## Picking out a crystal with the right mean nearest-neighbour distance from crystals of space group Cmmm

Which of these 12 crystals of space group Cmmm has a mean nearest-neighbour distance of 2.735 Å, to within 0.030 Å? To find out, we calculate the mean nearest-neighbour distance for one candidate at a time, using MACE-MPA-0 in MACE.

For each candidate, the mean atomic mass is already available. The table below lists it.

| candidate | mean atomic mass (u) |
|---|---|
| Ti3WO8 | 38.0 |
| ZrTiNi4Si4 | 48.6 |
| BaPt3O6 | 81.9 |
| TaNb3Se8 | 91.0 |
| NbVTe4 | 109.0 |
| AlCuH4 | 15.8 |
| TiGe3O8 | 32.8 |
| HfSnS4 | 70.9 |
| CoNi2Pd | 70.7 |
| TiTa3C4 | 79.8 |
| In3Ni2Cu | 87.6 |
| TaRe | 183.6 |

Let us use what is already known about crystals of space group Cmmm. For these crystals, earlier results show that a higher mean atomic mass mostly comes with a larger mean nearest-neighbour distance, and this helps us decide which candidate to try. We start with CoNi2Pd, whose mean nearest-neighbour distance comes out as 2.580 Å. Too low, so next comes TaNb3Se8 with a higher mean atomic mass of 91.0 u, giving 2.554 Å. Against our expectation, TaNb3Se8 lands further from the target. This reminds us that the mean atomic mass is not the whole story. We carry on with the search. Since the value is too low, a crystal with a higher mean atomic mass is chosen next. This is NbVTe4, with 109.0 u, and it gives 2.703 Å. Since the value is too low, a crystal with a higher mean atomic mass is chosen next. This is TaRe, with 183.6 u, and it gives 2.725 Å. This matches the target of 2.735 Å, so this crystal is the one we were looking for. The search took four runs.